## Screening crystals of space group I-42m for a target maximum zone-centre phonon frequency without LO shift

This section describes a search among 9 crystals of space group I-42m for one whose maximum zone-centre phonon frequency without LO shift equals 301.11 cm⁻¹, within 8.00 cm⁻¹. Each candidate is calculated individually with PBEsol in the unnamed code.

The bulk modulus of each candidate is known from earlier calculations and is listed below.

| candidate | bulk modulus (GPa) |
|---|---|
| Cu2HgSiSe4 | 69.47 |
| In4SbAsP2 | 56.41 |
| MgCu2SiS4 | 84.13 |
| TiZnCu2S4 | 88.52 |
| InCd2AgSe4 | 52.96 |
| BeAl2SiN4 | 210.27 |
| Al2CuAgTe4 | 54.27 |
| Cu3PS4 | 94.72 |
| AlAgHg2S4 | 66.38 |

For crystals of space group I-42m, previous results indicate that the maximum zone-centre phonon frequency without LO shift is mostly higher where the bulk modulus is higher. The next candidate is chosen on this basis.

The first candidate is Cu2HgSiSe4, whose maximum zone-centre phonon frequency without LO shift comes out as 398.52 cm⁻¹.

Since the result exceeds the target, the next candidate should have a lower bulk modulus. InCd2AgSe4, at 52.96 GPa, is selected and yields 202.60 cm⁻¹.

Fitting a straight line to the last two points gives a bulk modulus of roughly 61.26 GPa for the target. Among the candidates left, In4SbAsP2, with 56.41 GPa, is closest. Its result is 299.15 cm⁻¹.

The value agrees with the target of 301.11 cm⁻¹ within the tolerance, so this crystal is the one being looked for.